I have 9 crystals of space group R3m to choose from, and I want one with a minimum direct gap of 4.058 eV within 0.090 eV. I compute the minimum direct gap for one candidate at a time, with LAK in VASP 6.6.1. I did not relax the structures in this step. They come from an earlier relaxation with r2SCAN.

For every candidate I already have the mean atomic mass, given in this table.

```
candidate,mean atomic mass (u)
Al2SbAs,62.66
NaBrO3,30.18
YSc2Al2N5,30.28
MgZn4S5,44.61
Si3Ge4Sn,61.69
Mg5Te4S,66.40
KAsCO,35.51
Al3InSb2P2,62.65
HgPbS2,117.98
```

Earlier results for crystals of space group R3m indicate that the minimum direct gap tends to be smaller when the mean atomic mass is higher, so I chose candidates with this in mind.

Starting with HgPbS2, I get 1.464 eV for the minimum direct gap. The value is too low. So the next pick is Si3Ge4Sn, whose mean atomic mass is lower, at 61.69 u. It gives 0.439 eV. The result for Si3Ge4Sn moved away from the target, against the rule of thumb, so the mean atomic mass is not all that counts. I continue the search. Since the result is too low, I moved to NaBrO3, whose mean atomic mass is lower at 30.18 u. The result is 4.025 eV. This is the crystal I was looking for, so the search ends after three runs.